For TaNb2VO10 (Pm), we look for the strain along [010] under uniaxial stress that brings the transverse strain to 0.8 %, to within 0.1 %, using PET-OMat-S+D3(BJ) calculations in UPET. The available settings are limited to -2.4, -1.2, +1.2 and +2.4 %.

The search opens with a run at +2.4 %. The result is -0.7 %. The current value is too low. It is known that a crystal that is stretched in one direction usually shrinks across it, so +1.2 % is the sensible next setting. It gives -0.3 %.

Drawing a straight line through the last two results puts the target near -2.1 %. We run the nearest available setting, -2.4 %, and get 0.7 %. This result is within tolerance, and the search is done.